Calculations with Stillinger-Weber in LAMMPS were used to find at which biaxial strain in the (0001) plane the mean nearest-neighbour distance of Zn2SeS (P3m1) came to 2.3841 Å, within 0.0006 Å. No runs were possible at settings other than -0.5, 0, +0.5 and +1 %.

A first run was made at 0 %, giving 2.3827 Å.

The last value was too low. The next setting, +0.5 %, was taken from the side indicated by the fact that stretching a crystal usually moves its atoms apart, and the run gave 2.3859 Å. The search ended without a match. Settings 0 % and +0.5 % are neighbours, and their results bracketed 2.3841 Å, yet both fell outside the tolerance. 0 % came closest at 2.3827 Å, and linear interpolation placed the target near +0.22 %.